Screening point defects in crystals that contain scandium by maximum gap near the Fermi level

The task: find, among 13 point defects in crystals that contain scandium, a crystal whose maximum gap near the Fermi level is 1.4 eV, within 0.1 eV. Each candidate gets its own PBEsol calculation in VASP 6.6.1. Earlier calculations give the distance to the site's neighbours of each candidate:

| candidate | crystal structure | defect | mean distance to neighbours (Å) |
|---|---|---|---|
| Sc2InN3 | P-3m1 | Pb-doped, cell of 36 atoms | 2.33 |
| Sc3Al2GaN6 | Cm | In-doped, cell of 24 atoms | 2.14 |
| ScAlCu2O4 | P2/m | 25% Cd | 2.13 |
| MgScSe2I | I-4m2 | Ti-doped, cell of 25 atoms | 2.45 |
| ScZrAgS4 | Imma | O-doped, cell of 28 atoms | 2.34 |
| ScTa2AlO8 | Imm2 | W-doped, cell of 36 atoms | 1.98 |
| ScAl3N4 | P3m1 | Si-doped, cell of 32 atoms | 1.80 |
| ScAl2InO6 | P-3m1 | Zn-doped, cell of 30 atoms | 2.00 |
| YSc2InN4 | Pmmm | Ge-doped, cell of 32 atoms | 2.15 |
| ScTaO4 | I4_1md | W-doped, cell of 36 atoms | 1.97 |
| ScInO3 | R3c | Zn-doped, cell of 40 atoms | 2.14 |
| Sc3InN4 | R-3m | Pb-doped, cell of 32 atoms | 2.32 |
| YSc2In2N5 | R-3m | 6.67% C | 2.36 |

Earlier results for point defects in crystals that contain scandium show that those with a larger distance to the site's neighbours mostly have a smaller maximum gap near the Fermi level. We use this to guide the choice. First we calculate Ge-doped YSc2InN4, which gives a maximum gap near the Fermi level of 0.6 eV. Too low. A smaller distance to the site's neighbours should help, so we try Zn-doped ScAl2InO6 (2.00 Å) and get 2.8 eV. A straight line through the last two results puts the target at a distance to the site's neighbours of about 2.10 Å. Of the candidates left, ScAlCu2O4 with 25% Cd comes nearest (2.13 Å), and it gives 1.4 eV. That value matches the target, 1.4 eV, and the search ends after three runs.